Of 11 crystals that contain copper, one is sought whose maximum zone-centre phonon frequency without LO shift comes to 206 cm⁻¹, within 20 cm⁻¹. Each candidate is calculated in turn with SevenNet-0 in SevenNet. The mean atomic mass of each candidate is already known:

```
candidate	structure	mean atomic mass (u)
Ti2AlCuO6	P4/mmm	28
LaInCu2O4	C2/m	56
Ni2CuSn	Heusler	75
GaCu3	Cu3Au type	65
FeCu2Sn	Amm2	75
NiCu2Sn	Amm2	76
HfCuSb	half-Heusler	121
CuAg11Sn4	Pm	108
CaCu2Te2	P-3m1	84
In7Cu4Sb	R3m	98
Co3NiCu	R3m	60
```

For crystals that contain copper, earlier results link a higher mean atomic mass to a lower maximum zone-centre phonon frequency without LO shift in most cases. The choice of the next candidate follows this trend.

For the first candidate, CaCu2Te2, the maximum zone-centre phonon frequency without LO shift comes out as 154 cm⁻¹. To raise the result, a crystal with a lower mean atomic mass is taken: Ni2CuSn (75 u). Its result is 184 cm⁻¹. A linear estimate from the last two results points to a mean atomic mass of about 68 u. The closest remaining candidate is GaCu3, at 65 u, which gives 200 cm⁻¹. This crystal meets the target of 206 cm⁻¹ within the tolerance and is the one that was looked for.